Target refractive index at 589 nm with excitons: 2.584, within 0.020. Candidates: 13 crystals that contain sulfur. Calculated one by one, HSE06+BSE, VASP. Crystal structures: relaxed with HSE06 first. The values here were calculated on those. Each candidate's mean atomic mass is already available. Here it is.

| candidate | structure | mean atomic mass (u) |
|---|---|---|
| RbLiS | P4/nmm | 41.49 |
| CuCSN | R3m | 30.41 |
| Sr2MgS3 | P-3m1 | 49.29 |
| LaLuS3 | Pnma | 82.01 |
| LiBS2 | I-42d | 20.47 |
| Mg3CdS4 | P-43m | 39.20 |
| AgBS2 | I-42d | 45.70 |
| GeSnS4 | I-4 | 53.26 |
| MgCdS2 | P-4m2 | 50.21 |
| CuCSN | P6_3mc | 30.41 |
| AlCuS2 | I-42d | 38.66 |
| Ba2MgS3 | P-3m1 | 65.86 |
| AlAgS2 | I-42d | 49.74 |

For crystals that contain sulfur, a higher mean atomic mass mostly goes with a higher refractive index at 589 nm with excitons. That is from earlier results. We use it to pick the next candidate. Began with CuCSN (R3m), which gives 2.321. Too low a result points to a higher mean atomic mass, and GeSnS4, at 53.26 u, is calculated next, yielding 2.596. This is the crystal we were looking for. The search ends.